Locating the strain along [010] under uniaxial stress at which ZnCd2SeS2 (Imm2) attains a target mean nearest-neighbour distance

Calculations with PET-MAD-S 1.6+D3(BJ) (UPET) are used to find the strain along [010] under uniaxial stress that brings the mean nearest-neighbour distance of ZnCd2SeS2 (Imm2) to 2.4033 Å, within 0.0007 Å. Calculations are available only at the following settings: -3.6, -2.4, -1.2 and 0 %.

The first run, at 0 %, gives 2.4125 Å. The current value is too high. Since stretching a crystal usually moves its atoms apart, the next run uses -1.2 % and gives 2.4090 Å.

From a straight line through the last two runs, the target lies at about -3.2 %. The run at -3.6 %, the closest available setting, gives 2.4020 Å. The results at -3.6 % and -1.2 % bracket the target. A run at -2.4 %, between them, yields 2.4053 Å. The search terminates with no qualifying setting. Between the neighbouring settings -3.6 % and -2.4 % the result crosses the target of 2.4033 Å, but both values miss it by more than the tolerance. -3.6 % comes closest with 2.4020 Å, and linear interpolation locates the target at roughly -3.1 %.